For GaP (zinc blende), we search for the share of P replaced by As that yields a mean nearest-neighbour distance of 2.405 Å, allowing a deviation of 0.004 Å. Each trial is a calculation with WC in GPAW. The calculations, however, can only be carried out at 0, 25, 50, 75 and 100 %, and at no other settings.

The first run, at 25 %, gives 2.389 Å. The value so far lies below the target. Since one run cannot show the direction to go, we try 75 % next and obtain 2.420 Å. Drawing a straight line through the two latest results, we expect the target near 51 %. We therefore run at 50 %, the closest setting available, and obtain 2.405 Å. That is within the tolerance around the target of 2.405 Å, which brings the search to an end.